**Finding the biaxial strain in the (100) plane at which Na2Ag3Cl5 (C2/m) reaches a target density**

The aim of this search is to find the biaxial strain in the (100) plane at which the density of Na2Ag3Cl5 (C2/m) reaches 4.396 g/cm³, within 0.005 g/cm³. Each setting is checked by a calculation with PBEsol in the unnamed code. The available settings are -3, -2, -1 and 0 %, and runs at any other setting are not possible.

The initial run is made at −3 % and returns 4.462 g/cm³. It is known that stretching a crystal usually lowers its density. With the value so far too high, the workflow continues on the side this indicates and calculates −1 %, which yields 4.393 g/cm³. The result is within the tolerance, so the workflow accepts it and stops the search.